Which of the 9 crystals that contain copper has a Debye temperature within 5.00 K of 416.52 K? I calculated the candidates in turn with EAM, using LAMMPS 22 Jul 2025.

Earlier calculations provide the mean nearest-neighbour distance for every candidate, as shown in the following table.

| candidate | mean nearest-neighbour distance (Å) |
|---|---|
| CoCu2Ag (C2/m) | 2.59 |
| CoCu3 (C2/m) | 2.53 |
| NiCu2Pt (I4/mmm) | 2.53 |
| Ni2Cu5 (C2/m) | 2.52 |
| Cu6Pt (R-3m) | 2.55 |
| CoNiCu (C2/m) | 2.49 |
| Fe5Cu3 (R-3m) | 2.56 |
| TiCuW (P4/nmm) | 2.67 |
| Cu2AgPt (C2/m) | 2.64 |

The choice of the next candidate is guided by earlier results for crystals that contain copper, in which a larger mean nearest-neighbour distance mostly coincided with a lower Debye temperature. For the first candidate, Fe5Cu3, the Debye temperature comes out as 295.81 K. Since the result is below the target, I chose a crystal with a smaller mean nearest-neighbour distance, namely CoNiCu (2.49 Å), which gave 417.08 K. This crystal is therefore the one that was sought.